## Pressure and the mean nearest-neighbour distance of Ni4SiGe (P-6m2)

We seek the pressure at which Ni4SiGe (P-6m2) has a mean nearest-neighbour distance of 2.336 Å, within 0.002 Å. The answer comes from PET-OMat-S calculations in UPET. We can compute results at 0, 3, 6, 9 and 12 GPa, and at no other setting.

At 9 GPa, the first run yields 2.315 Å.
A value that is too low calls for a change of setting. Since pressure usually brings the atoms closer together, the change went toward 3 GPa. This gave 2.335 Å.
This matches the target within the tolerance, so the search ends after two runs.